Search over strain along [110] under uniaxial stress for Ge (diamond). Target density: 5.358 g/cm³ within 0.004 g/cm³. Each run is a Tersoff calculation in LAMMPS. The choice is limited to -0.8, 0, +0.8 and +1.6 %. Runs at other settings are not possible.

The search starts at 0 %, which gives 5.330 g/cm³.

Current value: too low. Since stretching a crystal usually lowers its density, the search moves toward -0.8 %. The run at -0.8 % gives 5.357 g/cm³. This is within the tolerance. The search ends here.